This search covers 12 crystals that contain arsenic. The target is a band gap of 1.344 eV, within 0.050 eV, calculated with WC in FLEUR for one candidate at a time. The structures used were those relaxed previously with PBEsol, a separate method.

Each candidate's mean atomic mass is known beforehand and given in the table.

```
candidate     structure  mean atomic mass (u)
Cu2PbAsP           P4mm                  88.0
BaPd2AsP           P4mm                  91.2
GaInAsP            P3m1                  72.6
Al2Ga2SbAsP2         Cm                  56.5
GaAlAs2            P3m1                  61.6
Al3AsP2            P3m1                  36.3
Al2SbAs             R3m                  62.7
Zn3As2            Pn-3m                  69.2
GaInSbAs           Pmm2                  95.3
GaInSbAs            R3m                  95.3
Ca2AsCl            R-3m                  47.6
Al2GaAsP2          Imm2                  43.4
```

Among crystals that contain arsenic, a higher mean atomic mass has in earlier results mostly gone with a smaller band gap. The search makes use of this.

The first candidate is Ca2AsCl, whose band gap comes out as 1.227 eV.

The value lies below the target. The next candidate has a lower mean atomic mass: Al2GaAsP2, at 43.4 u, which gives 1.336 eV.

With the target at 1.344 eV, this result is close enough, and the search concludes with this crystal.